We want the pressure at which Sr2HfMnO6 (P4/mmm) has a mean nearest-neighbour distance of 2.09 Å, within 0.01 Å. The calculations for this are done with SevenNet-l3i5 in SevenNet. For this question, the runs are limited to 0, 5, 10, 15 and 20 GPa. Other settings cannot be computed here.

We start at 0 GPa and get 2.14 Å.

The current result is too high. We can use what we know, namely that pressure usually brings the atoms closer together, to pick 10 GPa as the next setting. It gives 2.09 Å. This result is within the tolerance, and we are done after two runs.